Which of 9 crystals that contain bismuth had a volume per atom of 14.156 Å³, within 1.000 Å³? We calculated one candidate after another with PBE in GPAW.

Below is the mean atomic mass of each candidate, which was known before the search.

```
candidate,structure,mean atomic mass (u)
YNiBi,half-Heusler,118.9
AuBi8Sb,C222,199.1
SnBi,I-4m2,163.8
NaHf2BiO6,P4mm,68.5
AgMo2BiO8,I-4,53.1
K5Sr2Bi3,I4/mmm,99.8
Cs4Ag2BiSb,Amm2,134.8
SrBi2O6,P-31m,66.8
Al2Ga2BiAs3,Pm,78.4
```

In earlier results for crystals that contain bismuth, the volume per atom was mostly larger when the mean atomic mass was higher. The candidates were chosen with this in mind. For the first candidate, SrBi2O6, the volume per atom came out as 16.600 Å³. To bring the value down, we picked AgMo2BiO8, with a lower mean atomic mass of 53.1 u, and obtained 13.878 Å³. This was the crystal the search had been looking for, found after two runs.